Finding the share of In replaced by Al that gives GaIn3O6 (R3) the wanted lattice parameter c

We look for the share of In replaced by Al that gives GaIn3O6 (R3) a lattice parameter c of 13.1088 Å, within 0.0600 Å, using PBEsol calculations in VASP. For this exercise, the available settings are limited to 0, 33.3, 66.7 and 100 %.

The first run, at 33.3 %, gives 13.5903 Å. At this point the result is too high, but one run cannot show the direction. A second run at 66.7 % yields 13.3404 Å. The last two runs, joined by a straight line, point to about 98 %. At 100 %, the nearest setting available, the result is 13.1211 Å. That is close enough to 13.1088 Å to lie within the tolerance, so the search stops after three runs.

All the runs from this section are collected in the following table, in the order they were carried out.

\begin{tabular}{lr}
\hline
share replaced (\%) & c (Å) \\
\hline
33.3 & 13.5903 \\
66.7 & 13.3404 \\
100 & 13.1211 \\
\hline
\end{tabular}